Calculations with PET-OMat-S in UPET 0.3.1 were used to determine at which pressure the lattice parameter b of ZrTiO4 (P2_1/m) comes to 3.3873 Å, within 0.0060 Å. Runs are available at 0, 2.5, 5 and 10 GPa and at no other settings, which means the setting in question can only be one of these.

The search begins at 0 GPa, where the result is 3.4583 Å. It is known that pressure usually shortens the lattice parameters. With the current value too high, this pointed the search toward 2.5 GPa, and the run there gave 3.4207 Å. A linear estimate from the last two results places the target near 4.7 GPa. The closest setting available is 5 GPa, where the value is 3.3907 Å. The result is within the tolerance of the target, which concludes the search.

For reference, the runs discussed so far are listed below in chronological order.

| pressure (GPa) | b (Å) |
|---|---|
| 0 | 3.4583 |
| 2.5 | 3.4207 |
| 5 | 3.3907 |